NiCu2Ag (R3m): uniaxial stress as controlled by strain along [0001] under uniaxial stress

The question addressed here is what strain along [0001] under uniaxial stress gives NiCu2Ag (R3m) a uniaxial stress of -1.81 GPa, to within 0.30 GPa. Each step is a calculation with PBE, carried out in VASP. The available settings are limited to -2, -1, +1 and +2 %.

Run 1 is at -2 % and gives -3.57 GPa. The current value is too low, and more stretching needs more tensile stress. The search therefore continued with +1 %, which produced 1.68 GPa.

The last two runs, joined by a straight line, point to about -1.0 %. Taking the nearest available setting, -1 %, gives -1.76 GPa. With -1.76 GPa at -1 %, the condition is satisfied and the search ends after three runs.